The aim here is to find the pressure at which PbClF (P4/nmm) has a lattice parameter a of 4.1143 Å, within 0.0040 Å. The lattice parameter a was calculated with PET-OMat-S in UPET 0.3.1. Runs could be performed only at 0, 1, 2 and 4 GPa.

Starting at 0 GPa, we obtain 4.1338 Å. At this point the value is too high. It is known that pressure usually shortens the lattice parameters. Following this, we chose 1 GPa, which gives 4.1157 Å. That result lies within the tolerance, so the search stops after two runs.